Among 11 crystals of space group P2_1, we looked for a shear modulus of 70.82 GPa to within 3.00 GPa, calculating one candidate at a time with MACE-MPA-0 in MACE 0.3.16. The table below lists the volume per atom of each candidate, taken from earlier calculations.

| candidate | volume per atom (Å³) |
|---|---|
| Al2NiPt | 13.643 |
| Ru2SiGe | 13.947 |
| Ru2SiSn | 15.464 |
| Fe2BSb | 13.904 |
| VMnSi2 | 12.500 |
| HfSi2GeO8 | 18.333 |
| CrAlFeSb | 15.232 |
| CoRuSi2 | 12.069 |
| CoPtSiGe | 14.036 |
| Ru2SiPb | 16.635 |
| CoIrSi2 | 12.114 |

We used a trend from earlier results for crystals of space group P2_1: those with a larger volume per atom mostly have a lower shear modulus. The search began with Fe2BSb. Its shear modulus was 33.57 GPa. The value was below the target. We moved to a smaller volume per atom and took CoIrSi2 (12.114 Å³), which gave 108.99 GPa. From a linear estimate through the last two results, the target lay near a volume per atom of 13.020 Å³. Of the candidates left, VMnSi2 came closest with 12.500 Å³. It gave 77.21 GPa. This was too high, so a crystal with a larger volume per atom came next: Al2NiPt, whose volume per atom is 13.643 Å³. It gave 72.60 GPa. That matched the target of 70.82 GPa, and no further crystals were checked.